Finding the number of layers at which SnS2 (P6_3mc) reaches a target minimum direct gap

Calculations with PBE0@PBE in GPAW were used to determine the number of layers at which SnS2 (P6_3mc) attains a minimum direct gap of 3.033 eV, within 0.020 eV. The crystal structures used here had previously been relaxed with PBE+D3(BJ). Only the settings 1, 2, 3 and 4 layers are accessible in the present set of runs.

Starting from 1 layer, we obtain 3.394 eV. 3 layers was tried next, because the first run, made at the end of the range of settings, gave a value that was too high and left candidates on one side only. It gave 3.091 eV. Because the previous step did not go far enough, the next run was at 4 layers. It gives 3.033 eV. This lies within the tolerance, and the search for 3.033 eV ended after three runs.

All calculations from this search appear in the following table, in the order in which they were run.

```
layers  minimum direct gap (eV)
1                         3.394
3                         3.091
4                         3.033
```